The target is an ionisation energy of 5.559 eV, within 0.030 eV. The candidates are 8 sheets that contain tungsten. Each run uses PBE0@PBE in GPAW 26.7.0 on one candidate. A prior relaxation with PBE+D3(BJ) provided the structures for these calculations. The band gap of each candidate is known from earlier calculations. The table lists these values.

```
candidate	form	band gap (eV)
WS2	single layer	3.1
WMoSe4	2 layers	2.3
WSeS	single layer	3.0
WSe2	2 layers	2.4
WMoS4	2 layers	2.4
W2SeS3	2 layers	2.5
WMoTe4	single layer	2.3
W2Se3S	2 layers	2.3
```

The choice of candidates is guided by earlier results. For sheets that contain tungsten, those with a larger band gap mostly have a higher ionisation energy. The first run is for WMoS4. It gives 5.937 eV. This is above the target. The next crystal is WMoSe4, whose band gap of 2.3 eV is smaller. It gives 5.565 eV. This is within the tolerance. This crystal is the one sought.